Question: which of these 11 crystals that contain palladium reaches a transverse speed of sound of 1.044 km/s, within 0.050 km/s? I answer it by calculating candidates one by one with SevenNet-l3i5 in SevenNet. The table below shows the volume per atom for every candidate, taken from earlier calculations.

| candidate | structure | volume per atom (Å³) |
|---|---|---|
| In2Pd | P4/mmm | 22.24 |
| TiV3CoPd3Si4 | Pm | 13.87 |
| TiPd3 | Cu3Au type | 15.17 |
| PdPtSi | half-Heusler | 15.69 |
| Ni2Pd | P-3m1 | 12.67 |
| TaPd3Rh5 | Imm2 | 15.05 |
| Fe6Co5Pd | Pmmm | 11.78 |
| VFeNi3Pd3 | P-4m2 | 12.87 |
| Pd3PtGe4 | Pm | 16.79 |
| PdRuSi2 | Pmc2_1 | 14.42 |
| CoPd2Rh | C2/m | 14.30 |

I choose using a trend from earlier results for crystals that contain palladium: where the volume per atom is larger, the transverse speed of sound is mostly lower. My first choice is PdRuSi2, which gives 2.699 km/s. The result is above the target. Next I try In2Pd, whose volume per atom is larger (22.24 Å³), and obtain 1.037 km/s. This is the crystal I was looking for, found after two runs.